# Which pressure brings Ca2TaBiO6 (P2_1/c) to the wanted lattice parameter b

At which pressure does Ca2TaBiO6 (P2_1/c) reach a lattice parameter b of 5.35 Å, within 0.01 Å? I worked this out with PBE calculations in CP2K 2026.2. Keep in mind that the calculations can only be done at 0, 4, 8 and 16 GPa.

The run at 16 GPa came first, with 5.24 Å. With the current value too low, and given that pressure usually shortens the lattice parameters, the sensible next step was 8 GPa. It produced 5.35 Å. That meets the target: at 8 GPa, the value is 5.35 Å. It took two runs.